At what biaxial strain in the (001) plane does the minimum direct gap of GaB4P5 (Cm) come to 1.383 eV, within 0.007 eV? To answer this, we carried out HSE06@PBE calculations with GPAW. The crystal structures used here had been relaxed beforehand with PBEsol. Only the settings -1.2, 0, +1.2 and +2.4 % are accessible in these calculations.

The search begins at +2.4 %, with a result of 1.399 eV. Because the first run was made at an extreme setting and its value came out too high, the search can move in one direction only. With 0 %, the result is 1.329 eV. The values at 0 % and +2.4 % lie on either side of the target, so we tried +1.2 %, which lies between them, and obtained 1.365 eV. No available setting meets the tolerance. The results for +1.2 % and +2.4 %, which are neighbours, bracket the target of 1.383 eV, and of the two, +2.4 % comes closest with 1.399 eV. Linear interpolation puts the target at about +1.8 %.